**Locating the thickness of a film with (100) faces at which GeO2 (rutile) attains a given mean nearest-neighbour distance**

At what thickness of a film with (100) faces does the mean nearest-neighbour distance of GeO2 (rutile) reach 1.872 Å, within 0.001 Å? We answer this with PBEsol calculations in GPAW. Runs are limited to 6.6, 8.9, 11.1 and 13.3 Å, and no intermediate settings are available.

We begin at 8.9 Å, which gives 1.863 Å. As the result is too low and the direction of change is not yet known, a second calculation follows at 13.3 Å. It yields 1.872 Å. With this, the target of 1.872 Å is met within the tolerance, and the search stops here.